The pressure at which CaCu2Si2 (I4/mmm) reaches the change in volume per atom I was after

For CaCu2Si2 (I4/mmm), I searched for the pressure that sets its change in volume per atom to −1.83 %, within 0.20 %, using PBEsol in GPAW. Only the following settings could be computed: 2, 4, 6 and 8 GPa.

The first calculation, at 4 GPa, comes out at −3.55 %. Since the value is too low and one run cannot show the direction, I added a run at 6 GPa. It gives −5.11 %. The linear estimate from the last two runs is about 1.8 GPa. The nearest setting I can use is 2 GPa, which gives −1.87 %. This is within the tolerance, so the search is over.

Here is the full record of those runs, in the order they were made.

| pressure (GPa) | change in volume (%) |
|---|---|
| 4 | −3.55 |
| 6 | −5.11 |
| 2 | −1.87 |